# Controlling the band gap of Bi2SeO2 (I4/mmm) with the strain along [001] under uniaxial stress

The question is at which strain along [001] under uniaxial stress the band gap of Bi2SeO2 (I4/mmm) reaches 0.438 eV, within 0.004 eV. I answered it with PW91 calculations in Elk. All geometries come from an earlier relaxation with PBEsol. Runs are restricted to the following settings: -2.4, -1.6, -0.8 and 0 %.

I started at -0.8 %, which gives 0.495 eV.

That is too high, and one run does not show which way to go, so the second run is at -1.6 %. It gives 0.467 eV.

A straight line through the last two runs reaches the target at about -2.43 %. The nearest available setting is -2.4 %, which gives 0.439 eV.

That result is within the tolerance of the target, which ends the search.